## Search among crystals of space group R3 for a specified band gap

The question addressed here is which of 10 crystals of space group R3 reaches a band gap of 1.069 eV, with a tolerance of 0.050 eV. It is answered by calculating the band gap with PBEsol in GPAW 26.7.0, candidate by candidate.

Previous calculations give the following values of the formation energy for the candidates.

| candidate | formation energy (eV/atom) |
|---|---|
| Li2WSnTe6 | -0.185 |
| Al2GaInSe6 | -0.620 |
| VCo3Si3Ge | -0.458 |
| Hf2ZnHgO6 | -2.379 |
| Ru4Si3Ge | -0.583 |
| Al3Pd3PtGe | -0.833 |
| MnBe3CdAu3 | 0.012 |
| YInNi2O6 | -1.684 |
| ScTiRuBiO6 | -2.120 |
| Al2GeSnO6 | -2.108 |

Previous results for crystals of space group R3 suggest that the band gap is mostly smaller when the formation energy is higher, and the candidates are chosen accordingly. Calculated first, VCo3Si3Ge gives a band gap of 0.000 eV. With the value too low, YInNi2O6 is chosen next for its lower formation energy of -1.684 eV/atom. The calculation returns 0.000 eV. This lies below the target. With its lower formation energy of -2.379 eV/atom, Hf2ZnHgO6 is calculated next and gives 1.708 eV. Linear estimation from the two latest results points to a formation energy near -2.119 eV/atom. The remaining candidate closest to this is ScTiRuBiO6 (-2.120 eV/atom), for which the result is 1.073 eV. The deviation from the target is within the tolerance, which identifies this crystal as the one sought.